# Target electronic permittivity for CuAg2C3S3N3 (Cm): search over share of S replaced by Se

This search targets an electronic permittivity of 4.213, within 0.006, for CuAg2C3S3N3 (Cm), varying the share of S replaced by Se. All runs use PBEsol in the unnamed plane-wave code. Calculations are available only at the following settings: 0, 33.3, 66.7 and 100 %.

A first calculation at 100 % gives 4.311. The first run used the extreme setting at one end of the available range, and its value was already too high. Only settings on one side of it could therefore bring the value down, and the next run used 33.3 %, which gave 4.216. This is within the tolerance, and the search was stopped after two runs.